The question was which of 16 crystals that contain lead had a Debye temperature of 260.98 K, within 10.00 K. It was answered by MACE-MPA-0 calculations in MACE 0.3.16, one candidate after another. The mean atomic mass of every candidate was already known and is listed below.

```
candidate	mean atomic mass (u)
HfTiPb2O6 (Amm2)	74
Ba4SnPbO8 (P2/m)	72
SnPbBiSbCl2O4 (Amm2)	79
Ge4SnPb (P2_1)	103
BaSrZrPbO6 (P4_2/mmc)	62
ZrTiPb2O6 (Pmm2)	65
Ba2SnPbO6 (P4/mmm)	70
RuSnPb2O6 (C2/m)	73
SiSn2Pb (P2_1/m)	118
ZrTi2Pb3O9 (Cmm2)	64
TaPb2BiO6 (R-3)	90
ScTaPb2O6 (Amm2)	74
YPb3 (Cu3Au type)	178
TiRuPb2O6 (P4/mmm)	66
ScNbPb2O6 (Amm2)	65
PbSb2O6 (P-31m)	61
```

The choice of the next candidate was guided by earlier results for crystals that contain lead: in these, a higher mean atomic mass was mostly found together with a lower Debye temperature.

The search began with Ba4SnPbO8, whose Debye temperature came out as 288.02 K. Being too high, this pointed to a crystal with a higher mean atomic mass. The choice was SnPbBiSbCl2O4, with 79 u, and it gave 187.28 K. This was too low, so a crystal with a lower mean atomic mass came next: HfTiPb2O6, with a mean atomic mass of 74 u. It gave 267.80 K. This crystal satisfied the target within the tolerance, and no further candidates were checked.